# Which of the crystals that contain tungsten meets a target band gap

The aim is to find, among 14 crystals that contain tungsten, one with a band gap of 1.39 eV, give or take 0.02 eV. Candidates are calculated one by one with HSE06@PBE in GPAW. The geometries come from an earlier relaxation with rev-vdW-DF2. The table below gives the known mean atomic mass of each candidate.

```
candidate,structure,mean atomic mass (u)
WMoTe3S,Pmc2_1,115.77
WMo3Te8,P-6m2,124.37
WMoSe4,Pmma,99.28
W2Mo2Te7Se,P3m1,127.65
WMoO4,P-3m1,57.30
WMo3O8,P-6m2,49.97
WMoSe2S2,P-6m2,83.64
WMo3Se8,P-6m2,91.95
WTeSe,Pnnm,130.14
W2Te3Se,P-6m2,138.24
WMo3S8,P-6m2,60.68
Au2WS4,P222,100.86
W3MoSe8,P-6m2,106.60
WMoS4,P-6m2,68.01
```

In earlier results for crystals that contain tungsten, a smaller band gap mostly came with a higher mean atomic mass, so the mean atomic mass serves as a guide. The search opens with WMo3Te8, and the result is 1.09 eV. Since the value falls short, we turn to WMoSe2S2, with a lower mean atomic mass of 83.64 u. The result is 1.40 eV. That is a match, which ends the search after two runs.